### Searching among crystals of space group P6_3mc for a target maximum zone-centre phonon frequency without LO shift

Looking for a maximum zone-centre phonon frequency without LO shift of 241 cm⁻¹ within 20 cm⁻¹ among 9 crystals of space group P6_3mc, calculating one candidate at a time with PET-MAD-S 1.6 in UPET. Below is the volume per atom per candidate, as found in earlier calculations.

| candidate | volume per atom (Å³) |
|---|---|
| MgZnSe2 | 24.525 |
| CsSnAs | 36.134 |
| BeAgSb | 19.926 |
| LiAlPBr | 24.743 |
| SiC | 10.357 |
| ZnS | 19.590 |
| NaCdP | 25.264 |
| NaZnP | 21.866 |
| RbSnAs | 33.479 |

Among crystals of space group P6_3mc, a larger volume per atom mostly goes with a lower maximum zone-centre phonon frequency without LO shift in earlier results. We use that to guide the choice. First candidate: LiAlPBr, with a maximum zone-centre phonon frequency without LO shift of 585 cm⁻¹. The last result is above the target, so the search moves to a larger volume per atom. CsSnAs, with 36.134 Å³, gives 188 cm⁻¹. Drawing a straight line through the two latest points suggests a volume per atom near 34.613 Å³. So next is RbSnAs (33.479 Å³): 200 cm⁻¹. That falls short. Trying a smaller volume per atom with NaCdP (25.264 Å³) gives 267 cm⁻¹. After four runs, the search ends without a suitable crystal. By the guiding rule and what we've computed, its volume per atom should lie between 25.264 Å³ and 33.479 Å³. No untried candidate does. The best we got was 267 cm⁻¹, for NaCdP.